Calculations with SevenNet-l3i5 in SevenNet 0.13.0 are made, candidate by candidate, to find which of 10 crystals that contain indium reaches a transverse speed of sound of 3.0 km/s within 0.1 km/s. Listed below is the volume per atom of every candidate, as known from earlier calculations.

```
candidate	volume per atom (Å³)
ZnAlInO4 (Imma)	11.52
Ga4InAs5 (Imm2)	24.90
Ga3InO6 (R3)	10.81
In3AsN2 (P3m1)	19.69
LuGaIn2O6 (R3)	12.51
AlInCu2O4 (P-3m1)	12.15
Sc2GaInSe6 (R3)	25.15
Cr3InN4 (Pm-3m)	10.16
Ga4In2Sb3As2P (Pm)	28.11
InN (wurtzite)	16.11
```

Earlier results for crystals that contain indium show that those with a larger volume per atom mostly have a lower transverse speed of sound. For crystals that contain indium, this is used to guide the choice.

For Ga3InO6, the first candidate, a transverse speed of sound of 3.4 km/s is obtained. A larger volume per atom is sought because the last value is too high. The candidate InN (16.11 Å³) is taken and gives 2.8 km/s. From a straight line through the two most recent points, a volume per atom of about 14.34 Å³ is expected to meet the target. Among those left, LuGaIn2O6 (12.51 Å³) is nearest, and its result is 2.9 km/s. The crystal sought is thereby found, and no further candidates are examined.